Finding the share of P replaced by Sb that gives InP (zinc blende) the wanted band gap

We look for the share of P replaced by Sb at which InP (zinc blende) has a band gap of 0.779 eV, within 0.060 eV, and run mBJ calculations in VASP to find it. All structures come from a prior relaxation with PBEsol. The workflow accepts only 0, 25, 50, 75 and 100 % as settings, so the answer has to come from this list.

We start at 75 % and get 0.442 eV. The result falls short, and a single run does not tell us which way to move. A run at 25 % gives 0.808 eV. The result falls within the tolerance, and we stop after two runs.